Calculations with SevenNet-l3i5 in SevenNet search 13 crystals that contain nitrogen for a density of 5.569 g/cm³, within 0.200 g/cm³. One candidate is calculated at a time. The table lists the candidates with their known mean atomic mass.

```
candidate,structure,mean atomic mass (u)
GaAlN2,R-3m,31
ZrHfN2,Cm,74
In4Sb3N,P-43m,105
In2AsN,R3m,80
TaNbN2,Imm2,75
HfCrN2,P-3m1,65
Al2BN3,P6_3mc,18
ScInN2,Pmm2,47
Sc3InN4,C2/m,38
Hf2CN,R-3m,96
Zr2HfCN2,I4mm,67
Zr2Ti2NbN5,Immm,44
Lu2BiN,P4/nmm,143
```

Earlier results for crystals that contain nitrogen suggest a rule. A higher mean atomic mass mostly comes with a higher density. Candidates were chosen with this in mind.

Zr2HfCN2 is calculated first. Its density comes out as 8.964 g/cm³. The result is above the target. So the next candidate has a lower mean atomic mass: GaAlN2, at 31 u. It gives 5.699 g/cm³. This crystal is therefore the one sought.